Calculations at the PET-OMat-S level in UPET 0.3.1 were used to locate the thickness of a film with (100) faces at which La2InNi2 (P4/mbm) attains a mean nearest-neighbour distance of 2.5593 Å, to within 0.0100 Å. Runs can be carried out only at 3.8, 7.5, 11.3 and 15 Å, with no intermediate settings.

A first calculation at 11.3 Å gives a value of 2.7319 Å. This exceeds the target, so a second run at 7.5 Å was needed to see which way to proceed, and it gives 2.6439 Å. Moving in the same direction to 3.8 Å, since the last step had not gone far enough, we find 2.5561 Å. This agrees with the target of 2.5593 Å within the tolerance, and the search therefore ends here.

For completeness, every run discussed in this section is collected in the following table in chronological order.

| thickness (Å) | mean nearest-neighbour distance (Å) |
|---|---|
| 11.3 | 2.7319 |
| 7.5 | 2.6439 |
| 3.8 | 2.5561 |